ScAlO3 (R3c): setting the minimum direct gap by means of the biaxial strain in the (0001) plane

The question is at which biaxial strain in the (0001) plane the minimum direct gap of ScAlO3 (R3c) reaches 4.71 eV, within 0.02 eV. Calculations with PBEsol in VASP provide the answer. Only the settings -1.5, 0, +1.5 and +3 % can be examined, as the runs are restricted to these values.

The first calculation, at 0 %, gives 4.82 eV. Since the value exceeds the target and one run gives no indication of direction, the next calculation is placed at +3 %, yielding 4.48 eV. According to a linear estimate from the last two runs, the target lies near +1.0 %. At +1.5 %, the nearest setting available, the calculation yields 4.71 eV. That result falls within the tolerance, which brought the search to an end.

The following table gathers all of the runs described above, arranged in the order in which they were made.

```
strain (%)  minimum direct gap (eV)
0                              4.82
3                              4.48
1.5                            4.71
```